I looked for a crystal among 11 crystals of space group Pm-3m with an effective electron mass of 1.860 mₑ, give or take 0.010 mₑ. Each candidate was calculated in turn with r2SCAN in the unnamed code.

For each candidate, the band gap from earlier calculations is as follows.

```json
[
  {"candidate": "Li8S3O", "band gap (eV)": 3.55},
  {"candidate": "Sr4TeS3", "band gap (eV)": 2.64},
  {"candidate": "CaPb3F8", "band gap (eV)": 4.82},
  {"candidate": "K4I3Cl", "band gap (eV)": 4.74},
  {"candidate": "Na3LiH4", "band gap (eV)": 4.11},
  {"candidate": "Al3InN4", "band gap (eV)": 2.73},
  {"candidate": "Li8Te3O", "band gap (eV)": 1.98},
  {"candidate": "Li8Se3O", "band gap (eV)": 2.96},
  {"candidate": "CsK3F4", "band gap (eV)": 5.76},
  {"candidate": "CsRb3H4", "band gap (eV)": 2.87},
  {"candidate": "Sr3CaO4", "band gap (eV)": 3.82}
]
```

I chose the next candidate using a trend from earlier results for crystals of space group Pm-3m: where the band gap is larger, the effective electron mass is mostly larger as well.

First candidate: Li8S3O, with 0.461 mₑ. Below the target, so I went to a larger band gap. CaPb3F8 (4.82 eV) gives 1.865 mₑ. That matches the target of 1.860 mₑ within the tolerance, so this crystal is the one, found after two runs.